Worked example: choosing from crystals of space group P3m1 that contain iodine by elastic constant C12

The task is to find, among 8 crystals of space group P3m1 that contain iodine, a crystal whose elastic constant C12 is 27.68 GPa within 0.70 GPa. Each candidate is calculated in turn with rev-vdW-DF2, using VASP. For each candidate the volume per atom has been calculated before, and the values are listed in the table.

| candidate | volume per atom (Å³) |
|---|---|
| SnIBr | 37.24 |
| Ag2PbBiI | 31.09 |
| PbIBr | 38.72 |
| Ag2PbPI | 26.56 |
| SrIBr | 40.60 |
| GeIBr | 32.39 |
| BaIBr | 45.62 |
| CdPb2I6 | 40.01 |

Among crystals of space group P3m1 that contain iodine, a larger volume per atom has mostly gone with a lower elastic constant C12 in earlier results, and this guides which candidate to try.

1. Starting with SnIBr, the calculation gives 9.97 GPa.
2. To bring the value up, we move to Ag2PbPI, whose volume per atom of 26.56 Å³ is smaller. Its result is 31.61 GPa.
3. Too high, so a larger volume per atom is wanted. We take Ag2PbBiI (31.09 Å³), which yields 27.51 GPa.

So this is the crystal we were seeking, and no further candidates need be examined.